We search 8 crystals of space group P-6m2 that contain sulfur for a minimum direct gap of 2.3 eV, with a tolerance of 0.1 eV, calculating one candidate at a time with PBE in Quantum ESPRESSO 7.5. Earlier calculations give the formation energy of each candidate, as listed in the table below.

```
candidate  formation energy (eV/atom)
Y2Te2S                        -1.5018
Y2Se2S                        -1.7284
Mg3Se2S                       -1.2180
Pb6TeSe4S                     -0.4575
Sr3Se2S                       -2.0346
Sc2BeP2S                      -0.9445
AlGaIn2S6                     -0.6019
Ba3Se2S                       -2.0301
```

For crystals of space group P-6m2 that contain sulfur, previous calculations suggest that as the formation energy rises, the minimum direct gap tends to fall. We choose the next candidate on that basis.

Our first candidate, Sr3Se2S, gives 2.7 eV. Too high. A higher formation energy should help, so Y2Se2S is next, with a formation energy of -1.7284 eV/atom. It gives 1.7 eV. The last two results, joined by a straight line, point to a formation energy near -1.9121 eV/atom. We therefore try Ba3Se2S (-2.0301 eV/atom), the nearest remaining candidate, and obtain 2.3 eV. The target of 2.3 eV is met within the tolerance, so this is the crystal we wanted.